### Share of Os replaced by Ru required for a specified entropy at 298 K in OsSi (CsCl type)

At which share of Os replaced by Ru does the entropy at 298 K of OsSi (CsCl type) come to 26.64 J/(K·mol of atoms), within 0.08 J/(K·mol of atoms)? Calculations with PET-OMAD-S in UPET 0.3.1 answer this. Runs are available only at the following settings: 0, 25, 50, 75 and 100 %.

A first calculation at 75 % returns 25.52 J/(K·mol of atoms). The result is below the target. A second run at 100 % is needed to see which way to go, and it gives 24.94 J/(K·mol of atoms). Drawing a straight line through the last two points puts the target near 27 %. The run at 25 %, the closest available setting, gives 26.43 J/(K·mol of atoms). The step was too small. Going further, to 0 %, gives 26.83 J/(K·mol of atoms). The results for the adjacent settings 0 % and 25 % enclose 26.64 J/(K·mol of atoms), yet each lies outside the tolerance. The closest result belongs to 0 % and amounts to 26.83 J/(K·mol of atoms). Joining the two results by a straight line gives an estimate of about 12 % for the target.